**The density of crystals that contain niobium and how to select by it**

We want to find, among 16 crystals that contain niobium, a crystal with a density of 4.77 g/cm³, allowing 0.20 g/cm³ either way. The density is calculated one candidate after another with PET-OMat-S in UPET 0.3.1. The mean atomic mass is already known for every candidate and is listed in the table below.

| candidate | structure | mean atomic mass (u) |
|---|---|---|
| TiNbN2 | I4_1/amd | 42.2 |
| TiNbSi4 | C2/m | 42.2 |
| Nb2InAsS4 | P-3m1 | 63.0 |
| Nb2O5 | I4/mmm | 38.0 |
| HfNb2O6 | C222 | 51.1 |
| NbW | I4_1/amd | 138.4 |
| TiNbInC | P-6m2 | 66.9 |
| TiNb2PdSi4 | Pm | 56.6 |
| NbSi3N4 | Pm-3m | 29.1 |
| NbV2Zn | Ama2 | 65.0 |
| HfNb3Mo2C3 | P3m1 | 76.1 |
| Nb2AsP | Pc | 72.9 |
| Ti2Ta3Nb3C4 | P3m1 | 80.4 |
| NbBC2 | P6_3mc | 31.9 |
| NbSi2SnC2 | P3m1 | 48.6 |
| TaNb6N7 | R-3 | 59.7 |

Earlier results give a useful hint here. For crystals that contain niobium, a higher mean atomic mass mostly goes together with a higher density, so we can use the mean atomic mass of each candidate to guide the choice.

The search opens with TaNb6N7, whose density is 8.97 g/cm³. Since the result is too high, we choose NbSi3N4, whose mean atomic mass of 29.1 u is lower. The calculation gives 4.75 g/cm³. This is the crystal we were looking for, and it took two runs to find it.